## Finding the biaxial strain in the (0001) plane that gives NbN (NiAs type) a chosen in-plane stress

Using the unnamed code with PBEsol, we search for the biaxial strain in the (0001) plane at which the in-plane stress of NbN (NiAs type) equals 17.108 GPa to within 2.000 GPa. Only the following settings can be computed: -2.4, -1.2, +1.2 and +2.4 %.

Our starting point is +1.2 %. There the result is 8.518 GPa.

The result is too low. Physics helps with the next choice here: more stretching needs more tensile stress. Following this, we move to +2.4 %, which gives 16.141 GPa. The result is within the tolerance of the target value, so no further runs are needed. In total the search took two runs.